### Pressure as a means of adjusting the minimum direct gap of BeSO4 (I-4)

We sought the pressure at which the minimum direct gap of BeSO4 (I-4) reaches 7.397 eV, within 0.030 eV, using PBEsol calculations in Quantum ESPRESSO 7.5. The calculations are limited to 0, 1.5, 3 and 4.5 GPa.

At 3 GPa, the first calculation gave 7.562 eV. Since one run alone gives no direction and the value was too high, a second run followed at 0 GPa. It yielded 7.190 eV. The last two runs define a straight line that meets the target at roughly 1.7 GPa. The nearest setting we could use was 1.5 GPa, and it gave 7.389 eV. This meets the tolerance. In total, the search required three runs.

The table below lists all runs described above in the order in which they were performed.

| pressure (GPa) | minimum direct gap (eV) |
|---|---|
| 3 | 7.562 |
| 0 | 7.190 |
| 1.5 | 7.389 |